**A target shear modulus among crystals that contain nitrogen**

Among 16 crystals that contain nitrogen, which one has a shear modulus of 143.35 GPa, within 9.00 GPa? We calculate the shear modulus one candidate at a time with PBEsol in VASP 6.6.1.

To start with, this is the volume per atom of each candidate from earlier calculations:

```
candidate           volume per atom (Å³)
GaN (NiAs type)                    9.639
Hf3BN2 (Immm)                     12.054
AlIn2As2N (Imm2)                  21.047
YAl2Ga2InN6 (C2)                  12.617
YSc2GaN4 (Cmmm)                   11.566
Ti4BN3 (Pm-3m)                     9.669
AlB3N4 (P-43m)                     6.962
Sc5AlN6 (P31m)                    12.669
ScGa2InN4 (P-42m)                 13.027
CuAg2SeC3S2N3 (Cm)                20.702
Sc3AlInN5 (Cm)                    10.938
GaInN2 (P3m1)                     13.395
B3P2N (P3m1)                       9.706
Na2AgN (P4/mmm)                   23.225
WMoN2 (P-3m1)                      9.888
Co2IN (P-4m2)                     15.232
```

Among earlier results for crystals that contain nitrogen, those with a larger volume per atom mostly have a lower shear modulus, so that is what guides the choice here. First up is AlB3N4, which gives 242.24 GPa. We're above the target, so we pick YAl2Ga2InN6, whose volume per atom of 12.617 Å³ is larger. That gives 63.22 GPa. A straight line through the last two results puts the target at a volume per atom of about 10.086 Å³. Among the candidates left, WMoN2 comes nearest with 9.888 Å³, and it gives 250.98 GPa. Following a straight line through the last two results lands at a volume per atom near 11.452 Å³. YSc2GaN4, at 11.566 Å³, is the nearest remaining match, and it gives 112.77 GPa. The linear estimate from the last two results is a volume per atom of about 11.195 Å³. Of those left, Sc3AlInN5 is nearest, with 10.938 Å³, and it comes out at 141.05 GPa. With that result, close to 143.35 GPa, this crystal is the one the search was looking for.